Question: which of these 12 crystals that contain chlorine reaches a density of 1.3 g/cm³, within 0.2 g/cm³? We answer it with r2SCAN in the unnamed code, one candidate per run. Below is the mean atomic mass of each candidate. These values are already known.

| candidate | mean atomic mass (u) |
|---|---|
| NaCl (zinc blende) | 29 |
| AuCl (I4_1/amd) | 116 |
| KCl (NiAs type) | 37 |
| SrCl2 (fluorite) | 53 |
| HfPdCl3 (cubic perovskite) | 78 |
| AsHCl (P4/nmm) | 37 |
| Cs2NaScCl6 (Fm-3m) | 55 |
| AgCl (CsCl type) | 72 |
| InCl (Cmcm) | 75 |
| CsPbCl3 (cubic perovskite) | 89 |
| H7ClO3 (Cc) | 8 |
| KCl (CsCl type) | 37 |

Which candidate comes next? For crystals that contain chlorine, earlier results help. A higher mean atomic mass there mostly means a higher density.

Candidate 1 is InCl. We get a density of 4.2 g/cm³. Too high. We move to a lower mean atomic mass and choose NaCl, whose mean atomic mass is 29 u. The result is 1.6 g/cm³. The result is too high, so we go to a lower mean atomic mass. The next candidate is H7ClO3 (mean atomic mass 8 u). We get 1.4 g/cm³. This matches the target of 1.3 g/cm³. The search ends here.